The task is to find, among 12 crystals that contain yttrium, a crystal whose Young's modulus is 46.38 GPa. A deviation of 10.00 GPa is allowed. The calculations use PET-MAD-S 1.6 in UPET 0.3.1, one crystal after another.

The table lists the volume per atom for each candidate. These values come from earlier calculations.

| candidate | structure | volume per atom (Å³) |
|---|---|---|
| Li2LaYCu4P4 | P-3m1 | 15.564 |
| CsY2AsC | P4mm | 34.832 |
| YSc4Al2InN8 | Cm | 13.918 |
| YMgScOs | F-43m | 20.381 |
| Y2Sc3InN6 | Pm | 14.857 |
| Y2AlN3 | P-3m1 | 12.515 |
| Y3InN4 | Pm-3m | 14.250 |
| Y3Sc2AlN6 | Cm | 12.624 |
| Y2InN3 | I4/mmm | 14.078 |
| YSc2InN4 | P2/m | 12.507 |
| YTe | rock salt | 29.130 |
| YSc2InN4 | P4mm | 12.581 |

Among crystals that contain yttrium, a larger volume per atom mostly goes with a lower Young's modulus. This is known from earlier results, and it guides our choice. First we calculate Y3InN4. This gives 276.78 GPa. The value is above the target. The next candidate should have a larger volume per atom. We take CsY2AsC, whose volume per atom is 34.832 Å³. The result is 40.17 GPa. This crystal is the one we were looking for.